At which strain along [0001] under uniaxial stress does the volume per atom of TiTa2C3 (P-3m1) come to 10.710 Å³, within 0.020 Å³? This is determined with PBEsol in VASP. Calculations are available only at -3, -1.5, 0, +1.5 and +3 %.

We start at 0 %, which gives 10.639 Å³. The value so far is too low. Since stretching a crystal usually gives it more volume, the next setting is +3 %, which gives 10.801 Å³. From a straight line through the last two results, the target lies at about +1.3 %. We run at +1.5 %, the nearest setting available, and obtain 10.722 Å³. The target of 10.710 Å³ is thus met within tolerance, after three runs.